Exercise: at which biaxial strain in the (11-20) plane does the mean nearest-neighbour distance of Ga2In5As3P4 (R3m) reach 2.557 Å, within 0.002 Å? We answer this with PBE calculations in VASP. Consider only 0, +1, +2 and +3 %, since runs at any other setting are not possible here.

The first run, at 0 %, gives 2.546 Å. The current result is too low. It is known that stretching a crystal usually moves its atoms apart. The search therefore moves to +1 %, which gives 2.557 Å. The tolerance is satisfied, and the search is complete.